### Screening crystals of two elements for a set maximum zone-centre phonon frequency without LO shift

We have 13 crystals of two elements and want one with a maximum zone-centre phonon frequency without LO shift of 836.6 cm⁻¹, give or take 40.0 cm⁻¹. Each candidate gets its own r2SCAN+D3(BJ) calculation in the unnamed plane-wave code.

Earlier work has calculated the mean nearest-neighbour distance for all candidates. The table lists them.

| candidate | mean nearest-neighbour distance (Å) |
|---|---|
| HfO2 (CdI2 type) | 2.0962 |
| GeO2 (rutile) | 1.8746 |
| CO2 (P6_222) | 1.3826 |
| In2O3 (R-3c) | 2.1243 |
| ZrS3 (P2_1/m) | 2.3359 |
| TeO3 (R-3c) | 1.9139 |
| GeO2 (P3_121) | 1.7411 |
| SnS2 (Ibam) | 2.4174 |
| Te2C (Pbcn) | 1.9037 |
| SiO2 (C222_1) | 1.6063 |
| ZrO2 (I4_1/amd) | 2.0692 |
| Sb2S3 (Pnma) | 2.5029 |
| SnSe2 (R3m) | 2.7699 |

For crystals of two elements, earlier results link the two properties in opposite directions: where the mean nearest-neighbour distance is larger, the maximum zone-centre phonon frequency without LO shift is mostly lower. That pattern steers the search.

SiO2 goes first, with a maximum zone-centre phonon frequency without LO shift of 1261.8 cm⁻¹. To bring the value down, we try ZrO2, with a mean nearest-neighbour distance of 2.0692 Å, which is larger. It returns 624.4 cm⁻¹. A linear estimate places the target at a mean nearest-neighbour distance of about 1.9151 Å. The candidate nearest to that is TeO3, at 1.9139 Å, and it gives 853.1 cm⁻¹. The result meets the target of 836.6 cm⁻¹, so this crystal is the answer.